For 14 crystals of space group R3m, the minimum direct gap is calculated with r2SCAN+rVV10 in VASP, candidate by candidate, until one reaches 2.5 eV within 0.1 eV. The crystal structures were relaxed beforehand with a different method, PBE.

The known mean atomic mass of the candidates is as follows.

| candidate | mean atomic mass (u) |
|---|---|
| InAlSb2 | 96 |
| MgGaInO4 | 39 |
| AlGa3InAs5 | 73 |
| AlGa4P5 | 46 |
| SrSnO2 | 60 |
| Si7Ge3 | 41 |
| Sc4CdAs4S | 62 |
| AlIn3Sb3As | 101 |
| Ga3Sb2P5 | 61 |
| BaSnO2 | 72 |
| ZnCdO2 | 52 |
| In5As3P2 | 86 |
| Zr2Si3Ge5 | 63 |
| AlGa3InN5 | 42 |

Among crystals of space group R3m, a higher mean atomic mass mostly goes with a smaller minimum direct gap, according to earlier results. This guides the choice of candidates.

1. First calculated is AlGa3InAs5. Its minimum direct gap comes out as 0.4 eV.
2. Since the value is below the target, a crystal with a lower mean atomic mass is chosen next. This is MgGaInO4, at 39 u, and it gives 2.5 eV.

This crystal meets the target of 2.5 eV, found after two runs.